We wish to identify which of 15 crystals that contain zirconium comes within 10.0 GPa of a Young's modulus of 372.0 GPa. Each candidate is calculated separately in UPET with PET-OMAD-S. For each candidate, the formation energy is known from earlier calculations and is shown below.

```
candidate     structure  formation energy (eV/atom)
ZrHf2BC2           P3m1                      −0.788
ZrSn3S8            R-3m                      −0.678
Zr4NbN5            R-3m                      −1.814
ZrTi2NbSi8         Amm2                      −0.657
ZrHfN2         I4_1/amd                      −1.961
ZrMoSi4            Cmme                      −0.507
ZrTa2N3           P-3m1                      −1.400
ZrPd12Si3Ge2        P-6                      −0.688
ZrHf2TiSi4           Pm                      −0.907
ZrHf2Ti2N5         Imm2                      −1.925
Zr2Hf2N3            R3m                      −1.697
ZrHf3N2            Amm2                      −1.395
ZrSnN2             Ima2                      −0.791
Zr2Al3Ga3         P-4m2                      −0.503
Zr2Hf5C7           C2/m                      −0.987
```

Among crystals that contain zirconium, a higher formation energy has mostly gone together with a lower Young's modulus in earlier results. This helps us decide which candidate to try next.

A first calculation is made for ZrHf2TiSi4. The result is 222.9 GPa.

This is too low, so we next choose a crystal with a lower formation energy: Zr2Hf2N3, whose formation energy is −1.697 eV/atom. It gives 248.1 GPa.

We are below the target, so we look for a lower formation energy. The choice falls on ZrHfN2, with −1.961 eV/atom, which gives 367.1 GPa.

This crystal meets the target within the tolerance, which concludes the search.